We searched for the pressure at which MgAlGaO4 (R3m) had a lattice parameter c of 25.158 Å, allowing a deviation of 0.020 Å. All runs used PBEsol in VASP. We could only run calculations at 0, 3, 6 and 9 GPa, so we limited the search to these settings.

At 6 GPa, the first calculation gave 25.007 Å.

At this point the value was too low. We knew that pressure usually shortens the lattice parameters, so we chose 3 GPa as the next setting, on the side that this pointed to. It gave 25.159 Å.

The value lay within the tolerance, and the search was complete after two runs.

Interpolating between the runs, we estimated that exactly 25.158 Å would be reached at about 3.02 GPa.